### Matching a wanted gap between filled and empty levels within selenium-doped crystals that contain sulfur

To find which of 11 selenium-doped crystals that contain sulfur reaches a gap between filled and empty levels of 1.004 eV within 0.050 eV, the candidates are calculated in turn with r2SCAN+D3(BJ) in VASP.

Earlier calculations provide the change in volume per atom for every candidate, as shown in the following table.

```
candidate,crystal structure,defect,change in volume (%)
GeS2,P4_2/nmc,"Se-doped, cell of 24 atoms",1.0
Mo2TeS3,P3m1,"Se-doped, cell of 24 atoms",-1.1
WMoS4,Cm,"Se-doped, cell of 36 atoms",0.7
WS2,P6_3/mmc,"Se-doped, cell of 24 atoms",1.0
ZrHfS4,P-3m1,"Se-doped, cell of 24 atoms",1.0
BiSBr,Pnma,"Se-doped, cell of 24 atoms",-0.3
Mo4Te3S5,P3m1,"Se-doped, cell of 48 atoms",0.5
GaS,P6_3/mmc,"Se-doped, cell of 32 atoms",0.8
SbSI,Pnma,"Se-doped, cell of 24 atoms",-1.3
WMoTeS3,P3m1,"Se-doped, cell of 24 atoms",1.1
Zr2TiVS8,P-3m1,"Se-doped, cell of 36 atoms",0.6
```

Among selenium-doped crystals that contain sulfur, a larger change in volume per atom has mostly gone with a larger gap between filled and empty levels in earlier results. This trend guides the choice of candidates. The first crystal to be calculated is Se-doped ZrHfS4, and the result is 1.150 eV. Because the value is too high, the search turns to Se-doped GaS, which has a smaller change in volume per atom (0.8 %). The calculation gives 1.871 eV. The result for Se-doped GaS moved away from the target, against the rule of thumb, so the change in volume per atom is not all that decides the outcome. The search continues. Since the value is too high, a candidate with a smaller change in volume per atom is chosen next. This is Se-doped BiSBr, whose change in volume per atom is −0.3 %, and its result is 0.662 eV. To bring the value up, the next candidate should have a larger change in volume per atom. The choice is Se-doped Zr2TiVS8, at 0.6 %, which gives 0.000 eV. The calculation for Se-doped Zr2TiVS8 did not follow the rule of thumb and moved away from the target. This means the change in volume per atom does not account for everything, and further candidates are tried. Since the value is too low, a candidate with a larger change in volume per atom is chosen next. This is Se-doped WMoS4, whose change in volume per atom is 0.7 %, and its result is 1.031 eV. With this result inside the tolerance, the crystal is identified, and the workflow stops after five runs.